We look for a crystal among 16 crystals that contain cadmium with a Young's modulus of 77 GPa, to within 3 GPa. Each run covers one candidate, with PET-OMAD-S in UPET 0.3.1. The table lists the mean nearest-neighbour distance of each candidate as obtained in earlier calculations.

```
candidate              mean nearest-neighbour distance (Å)
ScTaCd2As2 (F222)                                     2.78
Cd4TeSe3 (Cm)                                         2.66
Cd2Pb3Te2S3 (R3m)                                     2.90
Zn2Cd4Se3S3 (Pc)                                      2.46
Cd2AgAu (Heusler)                                     2.87
Cd2Sn2AsP3 (Pc)                                       2.52
ZnCd3TeSe3 (R3m)                                      2.55
Be4CdS5 (R3m)                                         2.12
MgCdGe (half-Heusler)                                 2.76
CdHgTeS (R3m)                                         2.61
CdGeO3 (R-3)                                          1.95
Cd5TeSe4 (I-4m2)                                      2.66
BeCd2SeS2 (Imm2)                                      2.36
Zn4CdS5 (I-4m2)                                       2.34
MgCdTe2 (P3m1)                                        2.80
Zn2CdHg7Te10 (P1)                                     2.74
```

Earlier results for crystals that contain cadmium show that those with a larger mean nearest-neighbour distance mostly have a lower Young's modulus. This guides the choice.

We start with MgCdTe2. Its Young's modulus comes out as 33 GPa.

The result is below the target, so the next candidate has a smaller mean nearest-neighbour distance. Zn2Cd4Se3S3, at 2.46 Å, gives 52 GPa.

A straight line through the last two results meets the target at a mean nearest-neighbour distance of about 2.01 Å, so we calculate CdGeO3, the nearest remaining at 1.95 Å, and get 143 GPa.

Linear estimate from the last two results: mean nearest-neighbour distance about 2.32 Å. Nearest remaining: Zn4CdS5, with 2.34 Å, giving 77 GPa.

Zn4CdS5 gives 77 GPa, which meets the target of 77 GPa. Total: four runs.